Setting biaxial strain in the (10-10) plane to reach a given minimum direct gap in SiO2 (P6_222)

SiO2 (P6_222): vary biaxial strain in the (10-10) plane until the minimum direct gap is 6.268 eV (tolerance 0.010 eV). Calculated with r2SCAN using VASP. Runs are available only at -1.2, 0, +1.2 and +2.4 %.

Run 1, at 0 %: 6.485 eV.

High by more than the tolerance. Second point at +2.4 %: 6.265 eV.

The result is close enough to 6.268 eV. Search ends.

Exactly 6.268 eV would lie near +2.37 %, interpolating between the runs.